In this protocol the biaxial strain in the (001) plane is varied until the in-plane stress of Cu2SnS3 (Cc), calculated with SevenNet-0 in SevenNet, matches -2.23 GPa within 0.20 GPa. Runs are available at -2.4, -1.2, +1.2 and +2.4 % and at no other setting.

The search opens with a run at -1.2 %, which gives -1.12 GPa.
As the current result is too high and more stretching needs more tensile stress, the search continues on the side this indicates, with -2.4 %. That run gives -2.28 GPa.
The target of -2.23 GPa is thus met within the tolerance, which concludes the search.
Interpolation between the results places the exact value of -2.23 GPa at about -2.35 %.